Adjusting biaxial strain in the (001) plane to reach a target in-plane stress in NaLaRu2O6 (I-42m)

The aim of this series is to determine at which biaxial strain in the (001) plane the in-plane stress of NaLaRu2O6 (I-42m) reaches 1.5 GPa, within 0.3 GPa. Calculations with SevenNet-0 in SevenNet are used to answer this. The available settings are limited to -1.6, -0.8, +0.8 and +1.6 %, and calculations at intermediate values are not possible.

The initial run was made at +1.6 % and produced 2.4 GPa.

Because more stretching needs more tensile stress, a value that is too high indicates which side of the range to pursue. The run at −0.8 % was chosen on that basis and yields −1.4 GPa.

A linear estimate from the last two results places the target at about +1.03 %. The run was made at +0.8 %, the closest setting available, and yielded 1.3 GPa.

The search is therefore complete, having required three runs in total.